Which of 11 crystals that contain copper has an elastic constant C12 of 46 GPa, within 2 GPa? The elastic constant C12 is calculated with PET-OMAD-S in UPET, one candidate at a time.

Formation energy for each candidate, from earlier calculations:

\begin{tabular}{lrr}
\hline
candidate & structure & formation energy (eV/atom) \\
\hline
ScCuSn & half-Heusler & -0.609 \\
InCuAu2Bi & P3m1 & -0.007 \\
CuBS2 & I-42d & -0.428 \\
CuAg & R-3m & 0.122 \\
CuGeP2 & I-42d & -0.054 \\
TaCuW2 & F-43m & 0.239 \\
Al3Cu & I4/mmm & -0.027 \\
CuAg2PS4 & I-4 & -0.239 \\
Zn2CuAg & P4/mmm & -0.089 \\
NbCu3Se4 & I-42m & -0.317 \\
Cu2HgGeTe4 & I-42m & -0.070 \\
\hline
\end{tabular}

For crystals that contain copper, a higher formation energy has mostly gone with a higher elastic constant C12 in earlier results. This guides the choice here.

1. Started with CuAg2PS4. Its elastic constant C12 comes out at 69 GPa.
2. The value is too high, so the next pick has a lower formation energy. NbCu3Se4, with −0.317 eV/atom, gives 69 GPa.
3. Since the last result is too high, tried CuBS2 (a lower formation energy, −0.428 eV/atom) and got 95 GPa.
4. CuBS2 breaks the rule of thumb, moving away from the target. So the formation energy does not settle the matter by itself. Carrying on. Result above target. Next candidate ScCuSn, whose formation energy of −0.609 eV/atom is lower. It gives 47 GPa.

Match found: this is the crystal that was looked for. Search closed.